Goal: a Young's modulus of 122.52 GPa, within 4.00 GPa, among 17 crystals with the Heusler structure. Method: PET-OMAD-S in UPET 0.3.1, applied to one candidate after another.

The following table lists the volume per atom of the candidates. All values come from earlier calculations.

```
candidate  volume per atom (Å³)
TiTaMo2                  15.834
YAlAg2                   19.118
KLi2Sb                   22.459
MgInNi2                  14.192
LiIn2Pd                  17.282
HfGaNi2                  13.537
V2AlRe                   13.583
LiAg2Ge                  15.587
ScAlAg2                  17.227
Al2CuRh                  13.021
LiAg2Si                  14.658
HfInPd2                  17.206
LiGa2Ru                  13.377
LiAlCu2                  12.291
MgInAg2                  18.336
RuWGe2                   14.313
YCu2Pb                   18.433
```

Earlier results for crystals with the Heusler structure show a trend. Those with a larger volume per atom mostly have a lower Young's modulus. We use this to guide the choice.

We calculate LiIn2Pd first. Its Young's modulus is 69.69 GPa.

We are below the target. We pick a crystal with a smaller volume per atom. That is Al2CuRh, with 13.021 Å³, and it gives 124.10 GPa.

The target was 122.52 GPa. This crystal meets it, so the search stops here.